Selection from films that contain germanium by ionisation energy

The task is to find, among 15 films that contain germanium, a crystal with an ionisation energy of 4.65 eV, within 0.10 eV. Candidates are calculated one at a time with HSE06@PBE in GPAW 26.7.0. The calculations used structures previously relaxed with r2SCAN.

The table lists the band gap of the candidates, as obtained in earlier calculations.

```
candidate          crystal structure                              film  band gap (eV)
ZrGeO4(010)                     Cmmm                            13.4 Å          3.111
GeSnSe2(110)                  Cmc2_1                             8.3 Å          1.238
Si2Ge2F(0001)                      –  13 Å, H-capped, F at the surface          1.148
GeSnO4(100)                    I-4m2                             5.8 Å          2.958
GeSnN2(010)                     Ima2                            11.5 Å          1.210
Mg2Ge(111)              antifluorite                            11.0 Å          0.955
SiGe2(001)                      C2/c                   9.7 Å, H-capped          1.586
Si2Ge(010)                      Imm2                  11.7 Å, H-capped          1.555
Si2GeC5(010)                      Cm                             6.0 Å          1.149
CdGeP2(110)                    I-42d                             8.1 Å          1.595
LaTaSiGeO8(100)                I-4m2                             6.9 Å          4.824
CsGeBr2Cl(010)                    Cm                             8.0 Å          3.960
GeSn2Te2Se(11-20)               P3m1                             8.5 Å          1.126
GeSiC2(100)                    P-4m2                  11.0 Å, H-capped          2.783
CsGeCl3(11-20)                   R3m                            11.6 Å          3.630
```

Earlier results for films that contain germanium show that a larger band gap mostly comes with a higher ionisation energy. This trend guides the choice of candidates. Candidate 1 is GeSnO4(100), and the result is 7.72 eV. This is above the target, so the next candidate has a smaller band gap: Mg2Ge(111), with a band gap of 0.955 eV. It gives 3.51 eV. From a straight line through the last two results, the target corresponds to a band gap of about 1.497 eV. The nearest candidate left is Si2Ge(010), with 1.555 eV. It gives 4.86 eV. The value lies above the target, so GeSnN2(010), whose band gap is smaller at 1.210 eV, is calculated next. It gives 4.68 eV. This lies inside the tolerance, which identifies this crystal as the one sought.